## Finding the pressure that gives GeSiC2 (R3m) the wanted volume per atom

For GeSiC2 (R3m), the volume per atom should come to 11.8 Å³, within 0.1 Å³, and the task is to find the pressure that does this. Calculations are made with PET-MAD-S 1.6+D3(BJ) in UPET 0.3.1. For reference, the settings that can be run are 0, 1, 2 and 4 GPa. Values in between cannot be computed directly.

The first run, at 0 GPa, gives 16.2 Å³. The value so far is too high. Since pressure lowers the volume per atom, the next run moves to 2 GPa, which gives 11.8 Å³. This lies within the tolerance of the target, so the search ends here.